Problem: which of the 10 crystals of space group P-4m2 has a band gap of 1.9 eV, to within 0.1 eV? The band gap is calculated with WC in ABINIT 10.8.3, one candidate at a time. All structures were first relaxed using PBEsol. Known values of mean atomic mass for the candidates:

| candidate | mean atomic mass (u) |
|---|---|
| CdZnS2 | 60.5 |
| GeSnPb2 | 151.4 |
| ZnCdTe2 | 108.2 |
| AlBP2 | 24.9 |
| AlBN2 | 16.5 |
| NbVO4 | 34.6 |
| AlInAs2 | 72.9 |
| GeSn2Pb4C | 143.9 |
| ScNbO4 | 33.6 |
| GaAlP2 | 39.7 |

We are guided by earlier results for crystals of space group P-4m2: where the mean atomic mass is higher, the band gap is mostly smaller.

Candidate 1 is GaAlP2, with a band gap of 1.5 eV. The result is too low, so a crystal with a lower mean atomic mass comes next: AlBN2, with a mean atomic mass of 16.5 u. It gives 3.0 eV. The linear estimate for the mean atomic mass is about 33.5 u. The nearest candidate left is ScNbO4 (33.6 u), giving 1.9 eV. We have found the crystal matching 1.9 eV, after three runs.